The target was a work function of 4.192 eV, with a tolerance of 0.010 eV, and the candidates were 10 films that contain tin. Each run used PBEsol in the unnamed plane-wave code and covered a single candidate.

From earlier calculations, the mean nearest-neighbour distance was available for all candidates, as shown here.

```
candidate        crystal structure                     film  mean nearest-neighbour distance (Å)
CoAgSn2(100)                Pmn2_1                    7.8 Å                                 2.56
AuSn2(100)                    Pbca                    6.9 Å                                 2.72
Fe4Sn3Pb(10-11)                  –   8 Å, Pb at the surface                                 2.55
Sn3Pb2Sb5(100)                   –  15 Å, Pb at the surface                                 3.02
Cu3AuSn4(10-10)              P-3m1                   10.8 Å                                 2.58
FeSn(10-10)                 P6/mmm                   16.5 Å                                 2.58
NiSn(110)                     Pnma                    9.6 Å                                 2.51
In5Sn(10-10)                   R32                    9.9 Å                                 3.13
ThCo2Sn2(100)               P4/nmm                    8.8 Å                                 2.49
AuPdSn8(010)                  C222                    5.8 Å                                 2.76
```

The choice was guided by earlier results for films that contain tin: among them, a larger mean nearest-neighbour distance mostly came with a smaller work function.

We began with FeSn(10-10) and obtained 4.363 eV. The last value exceeded the target, so AuPdSn8(010), with its larger mean nearest-neighbour distance of 2.76 Å, was calculated next, giving 4.198 eV. With the value inside the tolerance around the target of 4.192 eV, this crystal was the answer, found after two runs.